In this part we want to find the share of S replaced by Se at which the band gap of CdS (zinc blende) reaches 0.576 eV, within 0.030 eV. To answer this we ran calculations with PBEsol in VASP 6.6.1. The calculations could be done at 0, 25, 50, 75 and 100 % only.

The run at 50 % comes out at 0.684 eV. This is higher than we want, and we need a second point to see which way to go. At 25 % we get 0.841 eV. A linear estimate based on the last two runs gives about 67 %. We ran 75 %, as close to that as possible, and obtained 0.579 eV. This meets the target of 0.576 eV within the tolerance, which ends the search.